The aim is to find the pressure at which the band gap of Zn2Al2O5 (P6_3/mmc) reaches 2.24 eV, within 0.01 eV. Calculations with PBE in FLEUR are used. The crystal structures were relaxed beforehand with PBEsol. Runs can be made at 0, 4, 8 and 12 GPa and at no other settings.

Starting at 0 GPa, the result is 2.16 eV.

With the value of the first run too low at the extreme setting, the search can proceed in one direction only. It continues with 4 GPa, giving 2.24 eV.

With the target of 2.24 eV met within tolerance, no further run is needed. The search took two runs.